For GaAs (zinc blende), the question is which shear strain between [110] and [001] gives a band gap of 1.32 eV, with a tolerance of 0.01 eV. The runs use HSE06 in VASP. Calculations are available only at 0, +0.75, +1.5 and +2.25 %.

Starting at 0 %, the result is 1.39 eV. The search began at the end of the range of settings, where the result came out too high. This leaves settings on one side only. With +1.5 % the calculation gives 1.33 eV. The result is within the tolerance, and with that the search is complete after two runs.